At which thickness of a film with (110) faces does the net spin moment per atom of MnPd (CsCl type) come to 2.25 μB, within 0.01 μB? The question is addressed by calculations with PBEsol, carried out in Quantum ESPRESSO 7.5. Runs can be carried out at 4.3, 8.7, 13 and 17.4 Å, and at no other settings.

At 17.4 Å, the initial calculation yields 2.22 μB.

Because the opening run at the extreme end of the range already produced a value below the target, the search could move in one direction only. At 8.7 Å the result was 2.25 μB. In total two runs were needed, as this result falls within the tolerance.